The task is to find, among 13 crystals that contain molybdenum, a crystal with a mean nearest-neighbour distance of 2.52 Å within 0.02 Å. We calculate one candidate after another with LDA, using SIESTA.

The table below lists the known mean atomic mass of each candidate.

```
candidate	mean atomic mass (u)
WMo3Te8 (Pmm2)	124.4
WMo3 (P2/m)	117.9
Mo2TeSeS2 (P3m1)	77.1
Ti2Nb2MoC5 (R-3m)	43.8
ZrWMo2Te6Se2 (Pm)	115.9
Mo2Se3S (P-6m2)	76.8
WMoN (R3m)	97.9
NbMo3 (Cmmm)	95.2
MoSi2 (I4/mmm)	50.7
AgMo3 (Cu3Au type)	98.9
TiMo3Se8 (Pmm2)	80.6
MoSnSe4 (P2/m)	88.4
WMoS4 (Cm)	68.0
```

The choice follows a trend from earlier results. In crystals that contain molybdenum, the mean nearest-neighbour distance is mostly larger when the mean atomic mass is higher. For the first candidate, AgMo3, we obtain 2.78 Å. Since the last value is too high, the next candidate is WMoS4, with a lower mean atomic mass of 68.0 u. We obtain 2.39 Å. A straight line through the last two results places the target at a mean atomic mass of about 78.3 u. Of the remaining candidates, Mo2TeSeS2 comes closest (77.1 u), and it gives 2.48 Å. We fit a straight line to the last two results and obtain a mean atomic mass of about 81.1 u for the target. The closest remaining candidate, TiMo3Se8 with 80.6 u, gives 2.52 Å. The result falls within the tolerance, so this is the crystal the search is after.